# A worked example: setting the minimum direct gap of SnO2 (rutile) through the thickness of a film with (100) faces

Here the aim is to adjust the thickness of a film with (100) faces until the minimum direct gap of SnO2 (rutile) comes within 0.02 eV of 2.35 eV. Each run is a calculation with r2SCAN in GPAW. In the present case, a calculation can be run at 4.8, 7.3, 9.7 and 12.1 Å only.

To begin with, we try 9.7 Å, and the result is 2.23 eV. The value is below the target, but one run alone does not show which way to move. A second run at 4.8 Å yields 2.49 eV. The runs at 4.8 Å and 9.7 Å lie on either side of the target. We therefore choose 7.3 Å, which lies between them, and obtain 2.35 eV. Since this value is close enough to the target of 2.35 eV, the search is complete. It took three runs.